The task is to find, among 12 crystals that contain beryllium, one whose volume per atom is 24.64 Å³ to within 0.70 Å³. Each candidate is calculated separately with PBEsol in VASP 6.6.1. We already know the mean atomic mass of each candidate. The values are these:

```
candidate  structure  mean atomic mass (u)
Be2Sb3P           Cm                  69.0
BeB2          P6/mmm                  10.2
BeS        NiAs type                  20.5
Be3C          I4/mmm                   9.8
BeSnSb2        P-4m2                  92.8
Be3CdSe4       P-43m                  56.9
BeGeSb2        P-4m2                  81.3
Be2Sb3P        P-3m1                  69.0
BePd       CsCl type                  57.7
BeTe       rock salt                  68.3
BeCd2O3         Cmmm                  47.0
BeAu           P2_13                 103.0
```

For crystals that contain beryllium, earlier results show that mean atomic mass and volume per atom mostly rise together: a higher mean atomic mass usually means a larger volume per atom. The choice follows from this.

First, Be3C is calculated. The result is 6.89 Å³. The value falls short of the target, which points to a crystal with a higher mean atomic mass. BeSnSb2 has 92.8 u, and its calculation gives 27.89 Å³. From a straight line through the two latest results, we expect the target near a mean atomic mass of 80.0 u. The nearest remaining candidate is BeGeSb2, with 81.3 u, which gives 25.09 Å³. No further crystals need to be checked, since this one is within the tolerance of the target.